**On the choice of share of In replaced by Al that gives InP (zinc blende) a desired lattice parameter a**

The question here is at which share of In replaced by Al the lattice parameter a of InP (zinc blende) reaches 5.6760 Å, within 0.0200 Å, and calculations with PET-OMAD-S in UPET 0.3.1 are used to answer it. Runs are possible at no settings other than 0, 25, 50, 75 and 100 %, so the question can be answered only to within the spacing of this set.

A first calculation at 75 % yields 5.5675 Å.

The value so far lies below the target, but one run alone does not reveal the direction in which to move, so a second is made at 50 %, giving 5.6683 Å. The result falls within the tolerance of the target, and the search is complete after two runs.